Boron-doped crystals: screening by maximum gap near the Fermi level

The question here is which of the 12 boron-doped crystals comes to a maximum gap near the Fermi level of 0.405 eV, to within 0.100 eV. Calculations are done one candidate at a time, with r2SCAN in the unnamed code. The candidates and their distances to the site's neighbours, as obtained in earlier calculations, are as follows:

| candidate | crystal structure | defect | mean distance to neighbours (Å) |
|---|---|---|---|
| ZnGeAs2 | I-42d | B-doped, cell of 32 atoms | 2.139 |
| HfSi5C6 | Pm | B-doped, cell of 24 atoms | 1.992 |
| MgO2 | Pa-3 | B-doped, cell of 48 atoms | 1.255 |
| CuCSN | R3m | B-doped, cell of 52 atoms | 1.261 |
| Si3SnC4 | P3m1 | B-doped, −1.5% biaxial strain in the (0001) plane, cell of 32 atoms | 1.944 |
| Y2CN2O2 | P6_3/mmc | B-doped, cell of 42 atoms | 1.329 |
| Si3Ge | P-4m2 | B-doped, cell of 32 atoms | 2.074 |
| BaO2 | I4/mmm | B-doped, cell of 24 atoms | 1.294 |
| Si6GeSn | P-42m | B-doped, cell of 32 atoms | 2.086 |
| CdCN2 | R-3m | B-doped, cell of 64 atoms | 1.335 |
| MgZnSiO4 | Imma | B-doped, cell of 56 atoms | 1.853 |
| Si2GeSn | R3m | B-doped, cell of 28 atoms | 2.231 |

Among boron-doped crystals, a larger distance to the site's neighbours has mostly gone with a smaller maximum gap near the Fermi level in earlier results. The search used this as a guide.

1. Starting with B-doped BaO2, the calculated maximum gap near the Fermi level is 2.150 eV.
2. The value is above the target, so B-doped MgZnSiO4 is chosen for its larger distance to the site's neighbours of 1.853 Å. Its result is 3.545 eV.
3. Against expectation, B-doped MgZnSiO4 took the result away from the target. Clearly more than distance to the site's neighbours is involved. The search proceeds with the remaining candidates. To bring the value down, a candidate with a larger distance to the site's neighbours is needed. B-doped Si2GeSn, whose distance to the site's neighbours is 2.231 Å, gives 0.336 eV.

As this is close enough to the target of 0.405 eV, no further crystals were examined.